The band gap of LaScSi2O7 (C2) is to be brought to 5.074 eV, within 0.010 eV, by adjusting the biaxial strain in the (010) plane. Each setting is calculated with r2SCAN using VASP 6.6.1. Calculations are available only at the following settings: 0, +0.8, +1.6 and +2.4 %.

Starting at 0 %, the result is 5.218 eV.

The first run was made at a setting at one end of the range, and its value was too high, so only settings on one side remain. The next run therefore uses +0.8 %, which gives 5.153 eV.

The last two runs, joined by a straight line, point to about +1.77 %. The nearest setting that can be used is +1.6 %, giving 5.081 eV.

At +1.6 %, with 5.081 eV, the target of 5.074 eV is met after three runs.